The biaxial strain in the (110) plane at which Sr2GaSbO6 (Fm-3m) attains a band gap of 2.38 eV, within 0.03 eV, is sought through calculations with HSE06@PBE in GPAW. All structures are those obtained by prior relaxation with PBEsol. Results are available solely for -1, 0, +1 and +2 %.

At -1 % the result is 2.96 eV. With the first run at the end of the range already too high, the remaining candidates lie on one side. Of these, 0 % comes next and gives 2.80 eV. A straight line through the last two runs reaches the target at about +2.6 %, and the nearest available setting, +2 %, gives 2.40 eV. This meets the target within the tolerance and concludes the search.